The task is to identify which of 11 crystals that contain magnesium reaches a band gap of 1.1 eV within 0.1 eV. Calculations with PBE in FLEUR MaX-R8.1 treat one candidate at a time. The structures were taken from an earlier relaxation with PBEsol. Each candidate's mean atomic mass is known in advance and appears in the following table.

```json
[
  {"candidate": "MgAl2S4 (spinel)", "mean atomic mass (u)": 30},
  {"candidate": "Mg2AlIn (P2/m)", "mean atomic mass (u)": 48},
  {"candidate": "MgAg6P4 (P-6m2)", "mean atomic mass (u)": 72},
  {"candidate": "Mg2GeO4 (spinel)", "mean atomic mass (u)": 26},
  {"candidate": "BaCaMg4As4 (P2/m)", "mean atomic mass (u)": 57},
  {"candidate": "LiMgIn2 (F-43m)", "mean atomic mass (u)": 65},
  {"candidate": "CaMg3H8 (Immm)", "mean atomic mass (u)": 10},
  {"candidate": "Mg2Zn3CdO6 (R3)", "mean atomic mass (u)": 38},
  {"candidate": "Mg4TeSeS2 (Cmmm)", "mean atomic mass (u)": 46},
  {"candidate": "SrMg2Bi2 (P-3m1)", "mean atomic mass (u)": 111},
  {"candidate": "MgSiN2 (P3m1)", "mean atomic mass (u)": 20}
]
```

Within crystals that contain magnesium, earlier results link a higher mean atomic mass to a smaller value of band gap in most cases. The candidates are chosen accordingly.

For Mg2AlIn, the first candidate, the calculation gives 0.0 eV.

Because the result is too low, MgSiN2 is calculated next. Its mean atomic mass of 20 u is lower, and it yields 1.6 eV.

A linear estimate from the last two results puts the target near a mean atomic mass of 29 u. The nearest remaining candidate is MgAl2S4 (30 u), which yields 2.5 eV.

Contrary to the rule of thumb, MgAl2S4 lies further from the target than the previous candidate. Other factors besides the mean atomic mass evidently matter, and the search goes on. Because the result is too high, Mg4TeSeS2 is calculated next. Its mean atomic mass of 46 u is higher, and it yields 1.0 eV.

This crystal fulfils the condition, which concludes the search.